## Screening crystals that contain sulfur for a target band gap

Goal: a band gap of 1.044 eV, within 0.050 eV, among 12 crystals that contain sulfur. Candidates are run singly with HSE06 in PySCF. Before the calculations, each structure was relaxed with PBE+D3(BJ).

Known mean atomic mass for all candidates is listed below.

<table>
<tr><th>candidate</th><th>mean atomic mass (u)</th></tr>
<tr><td>WMoTe2SeS (P3m1)</td><td>107.7</td></tr>
<tr><td>CdS (wurtzite)</td><td>72.2</td></tr>
<tr><td>CdS (zinc blende)</td><td>72.2</td></tr>
<tr><td>W2TeS3 (P3m1)</td><td>98.6</td></tr>
<tr><td>ZrTiS6 (Pm)</td><td>41.4</td></tr>
<tr><td>In4TeSeS2 (P3m1)</td><td>91.2</td></tr>
<tr><td>WMoSe2S2 (P3m1)</td><td>83.6</td></tr>
<tr><td>ZrPtS4 (P2/m)</td><td>69.1</td></tr>
<tr><td>In2TeS (P3m1)</td><td>97.3</td></tr>
<tr><td>MoSeS (P-6m2)</td><td>69.0</td></tr>
<tr><td>Bi2Te2S (R-3m)</td><td>141.0</td></tr>
<tr><td>MoSeS (P-3m1)</td><td>69.0</td></tr>
</table>

In earlier results for crystals that contain sulfur, the mean atomic mass and the band gap mostly move in opposite directions. A candidate with a higher mean atomic mass is therefore expected to have a smaller band gap.

First run: ZrTiS6, giving 1.492 eV. The result is above target. Next is MoSeS (P-3m1), with a higher mean atomic mass of 69.0 u, giving 1.048 eV. The target is met within the tolerance, and this crystal ends the search.